We looked for a crystal with a Debye temperature of 1060.2 K, within 20.0 K, among 10 crystals with the zinc-blende structure. Each candidate was calculated in turn with rev-vdW-DF2 in CP2K.

Values of the mean nearest-neighbour distance, known for each candidate from earlier work, are given in the table below.

| candidate | mean nearest-neighbour distance (Å) |
|---|---|
| GaN | 1.972 |
| CuCl | 2.335 |
| SiSn | 2.634 |
| AlSb | 2.697 |
| BAs | 2.083 |
| ZnSe | 2.481 |
| ZnTe | 2.677 |
| AlAs | 2.480 |
| BP | 1.963 |
| AgCl | 2.598 |

For crystals with the zinc-blende structure, earlier work had found that the Debye temperature tended to be lower when the mean nearest-neighbour distance was larger. This served as a guide in choosing candidates.

The first crystal calculated was AlSb. Its Debye temperature came out at 282.1 K. The result fell short of the target, and a candidate with a smaller mean nearest-neighbour distance was chosen, BP at 1.963 Å. This gave 1063.9 K. It was thus the crystal that had been looked for, with a result matching the target of 1060.2 K.